Candidates: 14 crystals of space group C2/m. Wanted: a band gap of 2.458 eV, allowing 0.200 eV. Each is calculated in turn with LDA in GPAW. These calculations use geometries relaxed earlier with PBEsol.

Before starting, the mean atomic mass of each crystal is available, as follows.

```json
[
  {"candidate": "Ge7TeSe6", "mean atomic mass (u)": 79},
  {"candidate": "CrWB8", "mean atomic mass (u)": 32},
  {"candidate": "ScIn2Cu3O6", "mean atomic mass (u)": 47},
  {"candidate": "Y2Ti2O7", "mean atomic mass (u)": 35},
  {"candidate": "CrAsP", "mean atomic mass (u)": 53},
  {"candidate": "Ba2LaSbO6", "mean atomic mass (u)": 63},
  {"candidate": "Zn2Al2GaInO8", "mean atomic mass (u)": 36},
  {"candidate": "Al2O3", "mean atomic mass (u)": 20},
  {"candidate": "Ga2HgSe2", "mean atomic mass (u)": 100},
  {"candidate": "CoWMo2", "mean atomic mass (u)": 109},
  {"candidate": "Ta5WC6", "mean atomic mass (u)": 97},
  {"candidate": "Ca3Nb4Pb3S16", "mean atomic mass (u)": 63},
  {"candidate": "MgAs2O6", "mean atomic mass (u)": 30},
  {"candidate": "Pb4TeSe3", "mean atomic mass (u)": 149}
]
```

For crystals of space group C2/m, a higher mean atomic mass has mostly gone with a smaller band gap in earlier results. This guides the choice here. The first crystal calculated is Ge7TeSe6, giving 0.000 eV. That is below the target. Moved to a lower mean atomic mass with Al2O3, at 20 u. Result: 4.567 eV. From a linear estimate the target should lie at a mean atomic mass of about 47 u. The nearest candidate still untried is ScIn2Cu3O6, at 47 u, which gives 0.922 eV. Linear estimate from the last two results: target near a mean atomic mass of 36 u. Closest remaining candidate is Zn2Al2GaInO8 (36 u). Result: 2.455 eV. Match found: this is the crystal that was looked for. Search closed.